**Finding the pressure that gives Ca (fcc) a chosen mean nearest-neighbour distance**

What pressure gives Ca (fcc) a mean nearest-neighbour distance of 3.8117 Å, within 0.0050 Å? PBE calculations in SIESTA 5.4.2 provide the answer. Calculations are available only at 0, 0.5, 1 and 2 GPa.

The first run, at 0 GPa, gives 3.8398 Å.

0.5 GPa comes next and gives 3.8122 Å. It was chosen because the value so far is too high and pressure usually brings the atoms closer together.

This meets the target of 3.8117 Å within the tolerance after two runs.